Search over biaxial strain in the (100) plane for a target volume per atom in PtSnS4 (P2/m)

This section describes a search for the biaxial strain in the (100) plane that brings the volume per atom of PtSnS4 (P2/m) to 20.15 Å³, within a tolerance of 0.01 Å³. All runs used PBE+D3(BJ) in the unnamed plane-wave code. The setting can take only the values -1, -0.5, 0, +0.5 and +1 %, and no other values were available for the calculations.

A first run at 0 % gives 20.07 Å³. Our value is too low. We know that stretching a crystal usually gives it more volume, so the next setting to try is +0.5 %, and it yields 20.11 Å³. A straight line through the last two runs reaches the target at about +1.00 %. The nearest available setting is +1 %, which gives 20.15 Å³. This is within the tolerance, so the search is complete.

Each run mentioned in the text appears in the table below, arranged in the order of calculation.

<table>
<tr><th>strain (%)</th><th>volume per atom (Å³)</th></tr>
<tr><td>0</td><td>20.07</td></tr>
<tr><td>0.5</td><td>20.11</td></tr>
<tr><td>1</td><td>20.15</td></tr>
</table>